Calculations with HSE06@PBE in GPAW 26.7.0 were used to determine at which number of layers the minimum direct gap of GaSe (P6_3/mmc) came to 2.99 eV, within 0.05 eV. The crystal structures had been relaxed with PBE+D3(BJ) before these calculations were made. The calculations were restricted to the settings 1, 2, 3 and 4 layers, and no other values were accessible.

A first run was made at 3 layers and gave 2.03 eV.

The value lay below the target, but one run did not indicate the direction of change. A second run at 2 layers gave 2.31 eV.

The change had been in the right direction but too small, so 1 layer was tried next and gave 2.96 eV.

This was within the tolerance, and the search ended there.